### The strain along [001] under uniaxial stress at which TiRh (P4/mmm) reaches a chosen transverse strain

Using PET-MAD-S 1.6 in UPET, we calculate the transverse strain of TiRh (P4/mmm) at several values of the strain along [001] under uniaxial stress until it reaches 1.4 %, within 0.1 %. Here the available settings are -3, -1.5, +1.5 and +3 %, and results exist for no others.

Starting at +1.5 %, the result is -0.7 %. We know that a crystal that is stretched in one direction usually shrinks across it. With the value so far too low, this tells us to continue with -1.5 %, and that run yields 0.7 %.

The linear estimate from the last two runs is about -3.0 %, so the next run is at the nearest available setting, -3 %. It gives 1.4 %. That is close enough to the target, and the search is complete after three runs.